Search over pressure for a target change in volume per atom in InTe (rock salt)

The aim here is to find the pressure at which the change in volume per atom of InTe (rock salt) reaches -3.07 % within 0.30 %, using PBE+D3 calculations in GPAW 26.7.0. Runs are available at 1.5, 3, 4.5 and 6 GPa and at no other settings, which means the setting in question can only be one of these.

A first calculation at 6 GPa yields -9.96 %. With the first run placed at an extreme setting and its result too low, the remaining choices all lay on one side of it. The search therefore continued with 4.5 GPa, and the result there was -7.98 %. A linear estimate from the last two results places the target near 0.8 GPa. The closest setting available is 1.5 GPa, where the value is -3.11 %. That is close enough to -3.07 % to fall within the tolerance, and no further runs were needed.